At which biaxial strain in its plane does the effective electron mass of CdMoSeO6 (single layer) come to 1.63 mₑ, within 0.08 mₑ? Calculations with PBEsol, carried out in Quantum ESPRESSO 7.5, are used to answer this. Calculations can be carried out only at the following settings: -3, -1.5, 0 and +3 %.

The first run, at 0 %, gives 2.03 mₑ. As the value exceeds the target and one point gives no direction, a second calculation is carried out at -3 %. It yields 1.43 mₑ. Drawing a straight line through the last two points puts the target near -2.0 %. The next run is therefore made at -1.5 %, the nearest available setting, and gives 1.64 mₑ. This is within the tolerance, and the search ends here.